To locate the biaxial strain in the (110) plane at which Co3NiSi8 (Pm-3m) attains a volume per atom of 12.07 Å³ within 0.04 Å³, we performed PET-OMAD-S calculations in UPET at several settings. The setup permits computations at -4.5, -3, -1.5 and 0 %, and no further settings are included in the series.

We begin at 0 %, where the calculation yields 12.56 Å³. As the current result is too high and stretching a crystal usually gives it more volume, the search continues on the side this indicates, with −1.5 %. That run gives 12.33 Å³.

A linear estimate based on the two latest runs puts the target near −3.2 %. Running at −3 %, the nearest available setting, we obtain 12.08 Å³. With this value inside the tolerance, the search is complete after three runs.